Problem: which of 11 crystals that contain molybdenum has a Fermi velocity of 3.8 ×10⁵ m/s, within 0.1 ×10⁵ m/s? I calculate the Fermi velocity with PBEsol in Quantum ESPRESSO, one candidate at a time.

Known in advance is the mean atomic mass of each candidate, as follows.

<table>
<tr><th>candidate</th><th>structure</th><th>mean atomic mass (u)</th></tr>
<tr><td>Re3Mo</td><td>P-6m2</td><td>163.65</td></tr>
<tr><td>TiMoC</td><td>P3m1</td><td>51.94</td></tr>
<tr><td>FeMo</td><td>CsCl type</td><td>75.90</td></tr>
<tr><td>NbMoCN</td><td>P3m1</td><td>53.72</td></tr>
<tr><td>TaMoN2</td><td>P-3m1</td><td>76.23</td></tr>
<tr><td>Re3Mo</td><td>Pmm2</td><td>163.65</td></tr>
<tr><td>TiCo2Mo</td><td>Cmmm</td><td>65.42</td></tr>
<tr><td>TiMo3</td><td>Cmmm</td><td>83.93</td></tr>
<tr><td>Ti2AlMo</td><td>P4/mmm</td><td>54.67</td></tr>
<tr><td>TaW2Mo</td><td>P4/mmm</td><td>161.15</td></tr>
<tr><td>TiTaMo</td><td>I4mm</td><td>108.26</td></tr>
</table>

I choose using a trend from earlier results for crystals that contain molybdenum: where the mean atomic mass is higher, the Fermi velocity is mostly higher as well.

My first choice is Re3Mo (Pmm2), which gives 4.1 ×10⁵ m/s. The value is too high, so the next candidate is TaW2Mo, with a lower mean atomic mass of 161.15 u. It yields 7.9 ×10⁵ m/s. Contrary to the rule of thumb, TaW2Mo brings me further from the target. I note that the mean atomic mass is not all that counts and carry on. To bring the value down I need a lower mean atomic mass, so I calculate TiMoC (51.94 u) and find 2.1 ×10⁵ m/s. I draw a straight line through the last two results. It meets the target at a mean atomic mass near 83.95 u, so I take TiMo3, with 83.93 u, and get 4.5 ×10⁵ m/s. Linear estimate: a mean atomic mass of about 74.60 u. Among the remaining crystals FeMo is closest, with 75.90 u, and I find 3.8 ×10⁵ m/s. This crystal meets the requirement, and the search ends.